## Target minimum direct gap: candidates among films with (11-20) faces that contain selenium

We search 15 films with (11-20) faces that contain selenium for a minimum direct gap of 1.447 eV, allowing 0.080 eV. The minimum direct gap of each candidate is computed separately with PBEsol in VASP.

Earlier calculations give the mean nearest-neighbour distance of each candidate:

| candidate | crystal structure | film | mean nearest-neighbour distance (Å) |
|---|---|---|---|
| Zn2SeS(11-20) | P3m1 | 5.8 Å | 2.301 |
| Ca4Sb2Se(11-20) | P-6m2 | 5.0 Å | 2.879 |
| Zn5SeS4(11-20) | R3m | 7.7 Å | 2.277 |
| SnPbTeSe(11-20) | R3m | 6.6 Å | 2.797 |
| Mg3TeSeS(11-20) | P3m1 | 10.6 Å | 2.508 |
| Cd5Te4Se(11-20) | R3m | 6.8 Å | 2.719 |
| Sn2SeS(11-20) | R-3m | 8.3 Å | 2.671 |
| Zn4CdSe5(11-20) | R3m | 8.1 Å | 2.418 |
| Pb3SeS2(11-20) | P-3m1 | 8.4 Å | 2.747 |
| Sn2PbTe2Se(11-20) | P3m1 | 4.4 Å | 2.846 |
| ZnCd4Te4Se(11-20) | R3m | 8.9 Å | 2.669 |
| Cd2SeS(11-20) | R3m | 4.2 Å | 2.484 |
| MgCdSeS(11-20) | R3m | 4.2 Å | 2.430 |
| SnPb4Se3S2(11-20) | R-3m | 8.5 Å | 2.753 |
| Cd2Pb3Te4Se(11-20) | R-3m | 6.6 Å | 2.855 |

Among films with (11-20) faces that contain selenium, a larger mean nearest-neighbour distance has mostly gone with a smaller minimum direct gap in earlier results, and the search uses this as a guide.

We begin with Mg3TeSeS(11-20), which gives 2.124 eV.

Since the value is above the target, we turn to Sn2SeS(11-20), with a larger mean nearest-neighbour distance of 2.671 Å. It returns 0.818 eV.

Since the value is below the target, we turn to ZnCd4Te4Se(11-20), with a smaller mean nearest-neighbour distance of 2.669 Å. It returns 1.400 eV.

This is within the tolerance, so this crystal is the one sought.